The aim is a crystal among 12 crystals of space group Pm that contain oxygen whose density is 5.30 g/cm³, within 0.08 g/cm³. The density is obtained with MACE-MPA-0 in MACE for one candidate after another. The mean atomic mass is already known for each candidate:

```
candidate      mean atomic mass (u)
Be2AlGa3O8                     27.3
NbSi2GeO8                      29.1
TiTaV2O8                       38.2
MgZn2CuO4                      35.3
ZnSiH2O4                       19.9
AlGa2InCu2O8                   38.3
ZrTi2GeO8                      32.3
K2Y2SO3                        42.0
MgCu7O8                        37.3
Ba2SrPb3O9                     75.2
Zr3Si4SnS2O14                  33.0
Na2TaNbO6                      41.6
```

Earlier data on crystals of space group Pm that contain oxygen show that the density is mostly higher where the mean atomic mass is higher. This holds for crystals of space group Pm that contain oxygen and directs the search.

The first candidate is TiTaV2O8, with a density of 5.71 g/cm³.

With the value too high, the next candidate is Zr3Si4SnS2O14, with a lower mean atomic mass (33.0 u). It yields 4.24 g/cm³.

The last two results, joined by a straight line, point to a mean atomic mass of about 36.7 u. MgCu7O8, at 37.3 u, is the closest left and gives 5.31 g/cm³.

This crystal meets the target of 5.30 g/cm³, so the search stops here.